The question is which shear strain between [001] and [100] gives MgZn2O3 (Imm2) a band gap of 3.130 eV, to within 0.004 eV, and it is answered by HSE06@PBE calculations in GPAW. The crystal structures had been relaxed beforehand with a different method, PBE. Here the available settings are 0, +1.8, +3.6 and +5.4 %, and results exist for no others.

At +3.6 %, the first run gives a value of 3.100 eV.

That lies below the target. To learn which way to move, we add a run at +5.4 %, which gives 3.061 eV.

On a straight line through the last two points, the target lies at about +2.2 %. The closest setting we can use is +1.8 %, and there the result is 3.132 eV.

The result agrees with 3.130 eV to within the tolerance, and no further runs are needed.